We want the strain along [0001] under uniaxial stress at which Ga3InN4 (P3m1) has a volume per atom of 12.257 Å³, give or take 0.010 Å³. I used PBE+D4 in VASP to find it. Any run would have to use one of -3, -2, -1 and 0 %.

At 0 %, the first result is 12.428 Å³. Right now the value is too high. Since stretching a crystal usually gives it more volume, I moved to -2 %. The value there is 12.295 Å³.

The linear estimate from the last two runs is about -2.6 %. I used -3 %, the closest setting, and got 12.234 Å³. The target of 12.257 Å³ lies between the results for -3 % and -2 %. These two are neighbouring settings. Neither result is within the tolerance. The closer one is -3 %, with 12.234 Å³. A straight line between the two results would reach the target at about -2.6 %.